Picking a candidate from crystals of space group P-42m by longitudinal speed of sound

We are looking among 8 crystals of space group P-42m for one with a longitudinal speed of sound of 3.762 km/s, give or take 0.100 km/s. Candidates are calculated one by one with r2SCAN in the unnamed code. We already have the volume per atom of every candidate from earlier calculations. The table sums it up.

| candidate | volume per atom (Å³) |
|---|---|
| FeCu3Se2S2 | 19.9 |
| Ga4SbAs2P | 23.5 |
| ZnAl2Te4 | 30.8 |
| Al2CdTe4 | 32.9 |
| Al2HgTe4 | 32.8 |
| ScAlIn2N4 | 13.8 |
| Al4SbAs2P | 23.8 |
| ScAlGa2N4 | 11.9 |

Earlier work on crystals of space group P-42m gives a useful rule of thumb: larger volume per atom, mostly lower longitudinal speed of sound. That is what steers the next pick. We start with Ga4SbAs2P. Its longitudinal speed of sound is 5.033 km/s. Since the value is too high, we try ZnAl2Te4, which has a larger volume per atom of 30.8 Å³. Result: 3.780 km/s. That matches the target of 3.762 km/s, and the search ends with this crystal.